Which biaxial strain in the (100) plane brings the minimum direct gap of Si3GeO8 (C2/m) to 5.79 eV within 0.04 eV? Runs with HSE06@PBE in GPAW answer this. The structures were relaxed beforehand with PBEsol. The search is limited to -1, 0, +1 and +2 %. Runs at other settings are not possible.

Starting at 0 % yields 5.92 eV.

This is too high. One run does not show which way to go, so we try −1 %. It gives 6.13 eV.

A straight line through the last two runs reaches the target near +0.6 %. The closest available setting is +1 %, which gives 5.71 eV.

We found no setting within the tolerance. The target of 5.79 eV lies between the values for 0 % and +1 %. Of these, +1 % is closer, at 5.71 eV. Interpolating between the two gives roughly +0.6 %.